Among 11 crystals that contain gold, we look for a crystal whose maximum atomic spin moment equals 0.52 μB within 0.10 μB. Each candidate is calculated in turn with PBE in GPAW 26.7.0.

We collect the density of states near the Fermi level of the candidates, taken from earlier calculations, in the following table.

<table>
<tr><th>candidate</th><th>DOS within 0.2 eV of the Fermi level (states/eV per atom)</th></tr>
<tr><td>MnAuSi (half-Heusler)</td><td>0.2</td></tr>
<tr><td>MnAuSb (half-Heusler)</td><td>0.5</td></tr>
<tr><td>FeNiAu2 (P4/mmm)</td><td>0.7</td></tr>
<tr><td>Mn2NiAuAs2 (R3m)</td><td>0.3</td></tr>
<tr><td>CdNiAu3Se4 (P-43m)</td><td>0.7</td></tr>
<tr><td>NiAu2Pd (P4/mmm)</td><td>1.2</td></tr>
<tr><td>FeCoCuAu (Pmm2)</td><td>0.6</td></tr>
<tr><td>Mn2NiAuSb2 (R3m)</td><td>0.2</td></tr>
<tr><td>ScMnAu2O4 (P-3m1)</td><td>0.2</td></tr>
<tr><td>MnCo2Au (Pmm2)</td><td>0.9</td></tr>
<tr><td>ScFeAu2O4 (P-3m1)</td><td>0.4</td></tr>
</table>

In earlier results for crystals that contain gold, the maximum atomic spin moment is mostly smaller where the density of states near the Fermi level is higher. This guides which candidate we examine next.

1. A first calculation for ScFeAu2O4 gives 3.93 μB.
2. Being above the target, this points to a crystal with a higher density of states near the Fermi level, and NiAu2Pd, at 1.2 states/eV per atom, yields 0.47 μB.

This crystal meets the requirement, and no further candidates need checking.